Worked exercise: searching crystals that contain gallium for a given band gap

Our target is a band gap of 0.77 eV, with a tolerance of 0.10 eV. The candidates are 11 crystals that contain gallium. We compute their band gaps one by one with PBEsol in SIESTA. All crystal structures had been optimized with r2SCAN before the calculations. The table below gives the known mean atomic mass of every candidate.

```
candidate          mean atomic mass (u)
Ga2InBAs4 (Pm)                       71
AlGa2Sb3 (C2/m)                      89
Ga8As5P3 (P2)                        64
Ga2In3Sb5 (Cm)                      109
La2Ga8Co (P4/mmm)                    81
YGaO3 (R-3c)                         41
Ga2InAsP2 (Cm)                       65
Ga3B2P5 (R3m)                        39
Sc2GaInN4 (P4mm)                     41
Al3GaBiAs3 (R3m)                     73
YGaO3 (P6_3cm)                       41
```

Earlier results give us a guide for crystals that contain gallium. In them, the mean atomic mass and the band gap mostly move in opposite directions. So a higher mean atomic mass points to a smaller band gap.

The first candidate is Ga2InBAs4. Its band gap comes out as 0.00 eV.

This is too low. So we choose a crystal with a lower mean atomic mass: Ga8As5P3, with 64 u. It gives 1.04 eV.

From the last two points, a straight line predicts a mean atomic mass of roughly 66 u. The nearest remaining crystal is Ga2InAsP2, with 65 u. It yields 0.84 eV.

The value matches the target within the tolerance. This crystal is the one sought, found after three runs.